### Finding a crystal with a given volume per atom among crystals of space group I4_1/amd

The task is to find, among 9 crystals of space group I4_1/amd, one whose volume per atom equals 11.93 Å³ within 0.50 Å³. Calculations with PBE in the unnamed plane-wave code are done one candidate at a time. We already know the mean atomic mass of all candidates. It is listed below.

```
candidate   mean atomic mass (u)
CaFe2Se4                      67
MnCdSe2                       81
LuPO4                         45
BaSrAg4As4                    96
MnPbSe2                      105
CaCrO4                        26
BiPO4                         51
HfSiO4                        45
LaAgO2                        70
```

For crystals of space group I4_1/amd, earlier results indicate that the mean atomic mass and the volume per atom tend to rise together. This informs which candidate to try.

The first candidate is MnPbSe2. Its volume per atom comes out as 24.59 Å³. Too high. We move to a lower mean atomic mass and select LuPO4, with 45 u. There the value is 11.84 Å³. With this result the target is met. The search ends here.